The question is which strain along [0001] under uniaxial stress brings the volume per atom of SiC (wurtzite) to 10.41 Å³, within 0.01 Å³. It is answered by PBE calculations carried out with VASP 6.6.1. Runs are available at -1, -0.5, 0, +0.5 and +1 % and at no intermediate or further settings.

Starting at +0.5 %, the calculated value is 10.54 Å³.

It is known that stretching a crystal usually gives it more volume. With the current value too high, this points to 0 % as the next setting. The run gave 10.50 Å³.

A linear estimate based on the last two runs gives -1.13 %. This is rounded to the nearest available setting, -1 %, which gives 10.41 Å³.

This meets the target within the tolerance. The search stops here, with three runs made in total.